Which pressure gives Ca2AuN (Heusler) a lattice parameter a of 6.48 Å within 0.01 Å? Runs with r2SCAN in VASP 6.6.1 answer this. Calculations can be run at 0, 2.5, 5, 7.5 and 10 GPa and at no other settings.

Run 1 at 0 GPa: 6.72 Å. 2.5 GPa comes next, because the value is too high and pressure usually shortens the lattice parameters. It yields 6.64 Å.

By a straight line through the last two runs, the target lies at about 7.5 GPa. Run at 7.5 GPa, the nearest available: 6.52 Å. A straight line through the last two results points to about 9.2 GPa. The nearest setting, 10 GPa, gives 6.47 Å. The search is complete after four runs, as this result lies within tolerance.